## Determination of the strain along [001] under uniaxial stress that yields a prescribed band gap in GaAlN2 (P-4m2)

The strain along [001] under uniaxial stress at which the band gap of GaAlN2 (P-4m2) reaches 2.814 eV, within 0.005 eV, is sought here by calculations with WC in FLEUR. The calculations were carried out on structures that had already been relaxed with PBEsol. The settings considered here are restricted to -3, -2, -1 and 0 %.

The search is begun at 0 %, where 2.778 eV is found. The first calculation used the setting at one end of the range and gave a value below the target. The search was accordingly restricted to the remaining side, where -2 % yielded 2.851 eV.

A straight line through the last two runs reaches the target at about -1.0 %. The nearest available setting, -1 %, gives 2.816 eV. The result is therefore sufficiently close to the target of 2.814 eV, and no further runs were needed.